**Finding the strain along [100] under uniaxial stress that gives a target density for Hf2GeSnO8 (Immm)**

Calculations with PBEsol in VASP were used to find the strain along [100] under uniaxial stress at which the density of Hf2GeSnO8 (Immm) is 8.01 g/cm³, within 0.01 g/cm³. The setting can only take the values -2.4, -1.2, 0, +1.2 and +2.4 %.

The initial calculation at 0 % gives 8.07 g/cm³. The value so far is too high. Since stretching a crystal usually lowers its density, the next setting to try is +2.4 %, which gives 8.01 g/cm³. That is within the tolerance of the target, so the search stops here after two runs.